## Screening crystals that contain zinc for a prescribed electron mean free path at 300 K

This search goes through 11 crystals that contain zinc to find an electron mean free path at 300 K of 18 nm within 1 nm. The calculations use r2SCAN in the unnamed code, one candidate at a time. For each candidate, the Drude plasma energy has been calculated before. These values are summarised in the table that follows.

| candidate | structure | Drude plasma energy (eV) |
|---|---|---|
| Ti3Zn2W | P4/mmm | 3.445 |
| ZnPt | P4/mmm | 7.586 |
| ZrZnNi4 | F-43m | 2.909 |
| Li2ZnAl | F-43m | 7.250 |
| YZn | CsCl type | 4.528 |
| Y3Zn2Cu | P4/mmm | 3.898 |
| ZnCu | CsCl type | 9.892 |
| ZnNiCu2 | P4/mmm | 5.975 |
| Y3Mg2Zn | P-3m1 | 3.579 |
| Zn2InN | R-3m | 4.873 |
| ZnPt | WC type | 7.837 |

We rely on a trend found in earlier results for crystals that contain zinc. A higher Drude plasma energy there mostly comes with a longer electron mean free path at 300 K. This trend informs which candidate to try.

For ZrZnNi4, the first candidate, the electron mean free path at 300 K is 6 nm. Too low a result calls for a higher Drude plasma energy. The candidate Zn2InN, at 4.873 eV, gives 5 nm. Contrary to the expected trend, Zn2InN lies further from the target. The Drude plasma energy alone does not decide the outcome. Since the value is too low, Li2ZnAl is taken next for its higher Drude plasma energy of 7.250 eV. The result is 18 nm. The crystal therefore meets the target. No further candidates were examined.